# Identifying, among crystals that contain bismuth, a crystal of given minimum direct gap

Which of 11 crystals that contain bismuth has a minimum direct gap of 0.792 eV, within 0.090 eV, is determined by calculating the minimum direct gap of one candidate at a time with LDA in PySCF. The crystal structures had been relaxed beforehand with PBEsol.

The candidates and their known mean atomic mass are listed below.

| candidate | structure | mean atomic mass (u) |
|---|---|---|
| Li2NbBiO6 | R-3 | 41.2 |
| KZr2BiO6 | P4/mmm | 52.7 |
| K3Bi | Fm-3m | 81.6 |
| Cs2AgBiCl6 | Fm-3m | 79.5 |
| AgBi2S3Br | P2_1/m | 100.3 |
| Cs3Bi | Fm-3m | 151.9 |
| Ca3BiN | Pm-3m | 68.6 |
| LuNiBi | half-Heusler | 147.5 |
| Li3BiSe3 | R3c | 66.7 |
| Li3BiTe3 | R3c | 87.5 |
| YNiBi | half-Heusler | 118.9 |

Among crystals that contain bismuth, a higher mean atomic mass has in earlier results mostly gone with a smaller minimum direct gap, and the choice is made accordingly.

Cs2AgBiCl6 is calculated first. Its minimum direct gap is 2.483 eV. This is above the target, so a crystal with a higher mean atomic mass is taken next: Cs3Bi, with a mean atomic mass of 151.9 u. It gives 0.759 eV. The value is within the tolerance of the target, so this is the crystal that was looked for, and two runs were needed.